I look for the strain along [100] under uniaxial stress that gives BaSrTi2O6 (P4mm) a volume per atom of 12.795 Å³, within 0.003 Å³. Method: PBE, run in the unnamed plane-wave code. Runs are possible at -1.2, 0, +1.2 and +2.4 % only.

I start at 0 %. It gives 12.805 Å³. Current result: too high. Because stretching a crystal usually gives it more volume, the next setting is −1.2 %. It gives 12.789 Å³. The results for −1.2 % and 0 % lie on either side of 12.795 Å³, and these two settings are neighbours. Both are outside the tolerance, so the search stops here. −1.2 % comes closest, with 12.789 Å³. A linear estimate gives −0.7 % for the target.